For MgSnBi2O6 (Cm), the pressure that gives a lattice parameter b of 5.72 Å, within 0.01 Å, is sought with PBE calculations in VASP 6.6.1. Only the settings 0, 2.5, 5 and 7.5 GPa are available for runs.

The first run, at 0 GPa, gives 5.82 Å. It is known that pressure usually shortens the lattice parameters. With the current value too high, the next setting is 5 GPa, giving 5.72 Å. That is close enough to 5.72 Å, within tolerance, so no further run is made.